The search concerns SnBi2Te4 (I-4m2) and asks which strain along [001] under uniaxial stress brings its uniaxial stress to 0.79 GPa, within 0.08 GPa. The answer is obtained from PBE calculations in GPAW 26.7.0. Calculations are available only at -1, -0.5, +0.5 and +1 %.

The first run, at -1 %, gives -0.87 GPa. Because more stretching needs more tensile stress, a value that is too low points to -0.5 % as the next setting. This run gives -0.42 GPa. On a linear estimate from the last two points, the target would be met at about +0.84 %. A run at +1 %, the nearest setting available, gives 0.75 GPa. This is within the tolerance of the target, and the search ends here.